# Search for a target minimum direct gap among crystals that contain lead

The aim is to identify, among 14 crystals that contain lead, a crystal whose minimum direct gap is 0.577 eV to within 0.100 eV. Candidates are calculated one after another with optB86b-vdW using VASP. The crystal structures were relaxed beforehand with PBEsol. The mean atomic mass, known for all candidates, is given in the table below.

<table>
<tr><th>candidate</th><th>structure</th><th>mean atomic mass (u)</th></tr>
<tr><td>Cs2SnPbIBr5</td><td>Pmmm</td><td>111.8</td></tr>
<tr><td>PbS</td><td>rock salt</td><td>119.6</td></tr>
<tr><td>Hg3Pb2S5</td><td>I-4m2</td><td>117.6</td></tr>
<tr><td>ZrTiPb2O6</td><td>Amm2</td><td>64.9</td></tr>
<tr><td>TiSnPb2O6</td><td>Amm2</td><td>67.7</td></tr>
<tr><td>ScPb2BiO6</td><td>P4/mmm</td><td>76.4</td></tr>
<tr><td>CaHf2PbO6</td><td>P4/mmm</td><td>70.0</td></tr>
<tr><td>ZrTiPb2O6</td><td>Pmm2</td><td>64.9</td></tr>
<tr><td>PbCl2</td><td>Pnma</td><td>92.7</td></tr>
<tr><td>ZrGePb2O6</td><td>Amm2</td><td>67.4</td></tr>
<tr><td>Pb2SeSO6</td><td>Pm</td><td>62.1</td></tr>
<tr><td>Pb2TeSe</td><td>R-3m</td><td>155.2</td></tr>
<tr><td>Zr2TiPb3O9</td><td>Pm</td><td>66.4</td></tr>
<tr><td>Hg3Pb2Se5</td><td>I-4m2</td><td>141.1</td></tr>
</table>

Among crystals that contain lead, a higher mean atomic mass has mostly gone with a smaller minimum direct gap in earlier results, and the search uses this as a guide. The first candidate is Cs2SnPbIBr5, with a minimum direct gap of 0.750 eV. To bring the result down, a crystal with a higher mean atomic mass is chosen, namely Hg3Pb2S5 at 117.6 u, and it yields 0.577 eV. As the result falls within the tolerance, this crystal is the one the search was for.